## KCl (rock salt): control of the melting point by variation of the pressure

The pressure at which the melting point of KCl (rock salt) reaches 1155.7 K, within 20.0 K, is determined from calculations with r2SCAN in VASP. Melting was simulated with a machine-learned potential, and the result corrected to r2SCAN. Runs are possible at 0, 1, 2, 3 and 4 GPa only, and no other settings were considered.

At 0 GPa, a value of 971.8 K is obtained. Since the value at the extreme setting used first was too low, the search was continued on the only remaining side, with 2 GPa. A value of 1219.5 K was obtained.

Since the results at 0 GPa and 2 GPa bracket the target, an intermediate setting, 1 GPa, is chosen. It yields 1142.1 K. The target value, 1155.7 K, is thus reached within the tolerance, and the search was stopped.